Which of 12 crystals of space group R3m has a minimum optical phonon frequency of 37.7 cm⁻¹ within 4.0 cm⁻¹ is determined by SevenNet-0 calculations in SevenNet 0.13.0, one candidate at a time. Earlier calculations give the bulk modulus of each candidate, listed below.

| candidate | bulk modulus (GPa) |
|---|---|
| Mg2Zn3Cd2O7 | 110.3 |
| HfTi3NbN5 | 263.6 |
| CaHfO2F2 | 128.8 |
| Al5AsP2N2 | 93.5 |
| Ga5SbAs4 | 51.6 |
| CaZrO2F2 | 124.1 |
| BaHfO2 | 78.8 |
| InAuTeSe | 24.0 |
| Al4Sb3As | 52.4 |
| ZrHf2NbO8 | 235.2 |
| CaTiO2F2 | 126.3 |
| Sc2AlGa2N5 | 215.2 |

In crystals of space group R3m, earlier results link a higher bulk modulus mostly to a higher minimum optical phonon frequency. This trend guides which candidate comes next. The search begins with CaTiO2F2, at 104.0 cm⁻¹. To lower the result, Ga5SbAs4 is chosen for its lower bulk modulus of 51.6 GPa. It gives 30.9 cm⁻¹. A straight line through the last two points meets the target at a bulk modulus of about 58.5 GPa, so Al4Sb3As (52.4 GPa) is next. It gives 42.9 cm⁻¹. Of the values computed in three runs, the one for Al4Sb3As (42.9 cm⁻¹) came closest. By those results and the search rule, the wanted crystal should have a bulk modulus between 51.6 GPa and 52.4 GPa. No untried candidate falls there, so the search ends without a result.